This brief records a search among 14 films with (10-10) faces that contain cobalt for a density of states near the Fermi level of 0.934 states/eV per atom (tolerance 0.030 states/eV per atom). Each candidate is calculated in turn with VASP 6.6.1 at the PBE level. For each candidate, the mean nearest-neighbour distance has already been calculated. These values are as follows.

```
candidate           crystal structure                     film  mean nearest-neighbour distance (Å)
CoNi2Si6(10-10)                 P-3m1                    9.9 Å                               2.3000
Co2Rh(10-10)                CdI2 type                   11.3 Å                               2.4500
CoIr(10-10)                 NiAs type                    9.2 Å                               2.5559
Al6Co2CuIr3(10-10)              P-3m1                    3.6 Å                               2.4253
CoAg(10-10)                      R-3m                    5.5 Å                               2.4907
Al2Co(10-10)                    P-3m1                    7.1 Å                               2.5307
Co(10-10)                         hcp                   13.0 Å                               2.4500
CoRh(10-10)                 NiAs type                    9.2 Å                               2.5207
CoPd(10-10)                      R-3m                    4.6 Å                               2.4546
Co4Ru(10-10)                        –  11 Å, Ru at the surface                               2.4767
AlCo2Si2(10-10)                 P-3m1                   10.2 Å                               2.2804
ZnCo(10-10)                 NiAs type                    9.0 Å                               2.4657
CoNiAs2(10-10)                  P-3m1                    9.4 Å                               2.3493
FeCo4(10-10)                        –  11 Å, Fe at the surface                               2.4601
```

Earlier results for films with (10-10) faces that contain cobalt show that those with a larger mean nearest-neighbour distance mostly also have a higher density of states near the Fermi level. This relation guides the choice of the next candidate.

The first result, for CoNiAs2(10-10), is 0.651 states/eV per atom. The last value being too low, Al6Co2CuIr3(10-10) follows, with a larger mean nearest-neighbour distance of 2.4253 Å. It returns 0.574 states/eV per atom. Against expectation, Al6Co2CuIr3(10-10) gives a value further from the target. Mean nearest-neighbour distance evidently does not decide the outcome alone, and the search proceeds. Since the value falls short of the target, the next candidate has a larger mean nearest-neighbour distance. This is CoRh(10-10) (2.5207 Å), which yields 1.341 states/eV per atom. A linear estimate places the target at a mean nearest-neighbour distance of about 2.4701 Å. The closest remaining choice, ZnCo(10-10) with 2.4657 Å, returns 0.907 states/eV per atom. Since the value is sufficiently close to the target of 0.934 states/eV per atom, this is the crystal that was being looked for. The search required four runs.